### Search for the pressure that gives CuPd (CsCl type) the wanted Fermi velocity

For CuPd (CsCl type), the pressure was sought at which the calculated Fermi velocity equals 3.738 ×10⁵ m/s within 0.005 ×10⁵ m/s. All runs used PBEsol in the unnamed plane-wave code. Runs are restricted to 0, 5, 10 and 20 GPa.

The first run, at 0 GPa, gives 3.714 ×10⁵ m/s.

Here the opening run sat at a limit of the range and came out too low. The search therefore turns to the remaining side, where 5 GPa gives 3.740 ×10⁵ m/s.

Since this is within the tolerance, no further runs are needed, and the search is complete after two runs.

Between the runs, interpolation gives about 4.62 GPa as the setting for exactly 3.738 ×10⁵ m/s.